The aim is to find, by calculation with PBEsol in GPAW, the strain along the line at right angles to a shortest lattice vector under uniaxial stress for which the electron affinity of WMoS4 (single layer) equals 4.13 eV within 0.01 eV. Calculations are available at -0.75, 0, +0.75 and +1.5 % and at no other settings.

We begin at +0.75 %, where the calculation yields 4.08 eV. Too low as it stands, the result leaves open which direction to take, so a second calculation follows at -0.75 %. It yields 4.01 eV.

A linear estimate from the last two results puts the target near +1.82 %. The closest setting that can be used is +1.5 %, where the result is 4.13 eV. Since this falls within the tolerance, the search is complete.